Among 12 crystals of four elements, I looked for one with a bulk modulus of 180 GPa (within 8 GPa), calculating candidates one by one with MACE-MPA-0 in MACE. Earlier calculations provide the volume per atom for every candidate, as shown in the following table.

```
candidate   structure  volume per atom (Å³)
K2La2BiSb        Imm2                 36.34
TaV4CN4          P3m1                  9.38
Sr2ScTaO6        Amm2                 13.77
Si4Ge2PbC3       P3m1                 15.59
ZrTaIr2Si2     Pmn2_1                 15.53
Cd3TeSeS         P3m1                 30.96
Lu2ScGaS6       P-6m2                 22.81
Cs2NaCrF6       Fm-3m                 17.67
MgZn2CdO4        Amm2                 14.07
AlRuBi2O6      P4/mmm                 11.82
Ba2Na3SrP3       Amm2                 27.61
V3CoNi3Si          Pm                 11.61
```

The choice of the next candidate is guided by earlier results for crystals of four elements, in which a larger volume per atom mostly coincided with a lower bulk modulus.

For the first candidate, Cd3TeSeS, the bulk modulus comes out as 39 GPa. Too low, so Cs2NaCrF6 was next, as its volume per atom of 17.67 Å³ is smaller. The result was 35 GPa. Contrary to the expected trend, Cs2NaCrF6 took the result further from the target. The volume per atom alone does not decide the outcome. Since the result is below the target, I chose a crystal with a smaller volume per atom, namely TaV4CN4 (9.38 Å³), which gave 283 GPa. A linear estimate from the last two points places the target near a volume per atom of 12.82 Å³. The closest remaining candidate is Sr2ScTaO6, at 13.77 Å³, which yielded 133 GPa. Draw a straight line through the last two points. It reaches the target at a volume per atom of roughly 12.39 Å³. AlRuBi2O6, at 11.82 Å³, is the closest match left. It gives 182 GPa. This crystal is therefore the one that was sought.